To find where the uniaxial stress of TaNbN2 (P-6m2) equals 14.568 GPa within 1.000 GPa, we vary the strain along [0001] under uniaxial stress and calculate each setting with optB88-vdW in VASP. We compute this quantity only at -2, -1, +1 and +2 %.

At -1 %, the calculation yields -7.541 GPa.

Because more stretching needs more tensile stress and the present value is too low, we choose +2 % as the next setting. It gives 14.116 GPa. This result lies within the tolerance, and the search ends.